Which of these 10 sheets that contain oxygen has an energy above the bulk of 0.17 J/m², within 0.01 J/m²? We calculate the energy above the bulk one candidate at a time with LDA in CP2K 2026.2.

Earlier calculations give the layer spacing of each candidate. The table below lists them.

\begin{tabular}{lrr}
\hline
candidate & form & layer spacing (Å) \\
\hline
Sn3PbO4 & 2 layers & 4.77 \\
Si2CO2 & 2 layers & 6.03 \\
ZnSn3O4 & 3 layers & 4.67 \\
ZnPbO2 & 2 layers & 12.99 \\
LaIO & 2 layers & 8.96 \\
AlClO & 2 layers & 7.62 \\
MgH2O2 & 2 layers & 4.45 \\
MoSO & 2 layers & 7.74 \\
CrBrO & 2 layers & 8.08 \\
BiClO & 2 layers & 7.24 \\
\hline
\end{tabular}

For sheets that contain oxygen, earlier results point to a pattern: when the layer spacing is larger, the energy above the bulk is mostly lower. We choose candidates with that in mind.

We start with BiClO: 0.38 J/m².

Too high. We move to a larger layer spacing and take LaIO, with 8.96 Å, which gives 0.16 J/m².

The search stops with this crystal, since it is the one we were looking for.